# Among crystals of three elements: finding a crystal with a given transverse speed of sound

The task was to find a crystal with a transverse speed of sound of 4.607 km/s, within 0.100 km/s, among 14 crystals of three elements. Calculations used N12 in VASP, one crystal after another.

We started from earlier results. The table gives the mean nearest-neighbour distance for each candidate.

| candidate | structure | mean nearest-neighbour distance (Å) |
|---|---|---|
| BaTiO3 | R3m | 2.04 |
| MgHgTe2 | I-42d | 2.79 |
| BaSiO3 | cubic perovskite | 2.03 |
| InCuSe2 | P3m1 | 2.47 |
| Al3SbAs2 | Imm2 | 2.47 |
| LiGaSe2 | I-42d | 2.44 |
| AlAuTe2 | I-42d | 2.65 |
| BeCu3S4 | P-43m | 2.12 |
| Al3As2P | Imm2 | 2.37 |
| MgSiO3 | R3c | 1.79 |
| MgTiO3 | R3c | 1.87 |
| BaGeO3 | cubic perovskite | 2.11 |
| BaTiO3 | cubic perovskite | 2.15 |
| Al3BiAs2 | Imm2 | 2.48 |

The choice followed earlier results for crystals of three elements. In these, the transverse speed of sound was mostly lower where the mean nearest-neighbour distance was larger. We started with MgHgTe2. It gave 1.510 km/s. That was too low. So a crystal with a smaller mean nearest-neighbour distance came next: BaGeO3, with 2.11 Å. It gave 4.005 km/s. The result was below the target. We chose BaTiO3 (R3m), whose mean nearest-neighbour distance was smaller at 2.04 Å. It gave 2.849 km/s. The result for BaTiO3 (R3m) moved away from the target. This went against the rule of thumb. So mean nearest-neighbour distance was not all that counted. The search went on. Being below the target, this calls for a candidate with a smaller mean nearest-neighbour distance. MgSiO3, at 1.79 Å, gives 6.164 km/s. A linear estimate placed the target at a mean nearest-neighbour distance of about 1.91 Å. Among the remaining crystals, MgTiO3 was closest at 1.87 Å. It came out at 4.558 km/s. This was the one. It met the target of 4.607 km/s, and the search ended after five runs.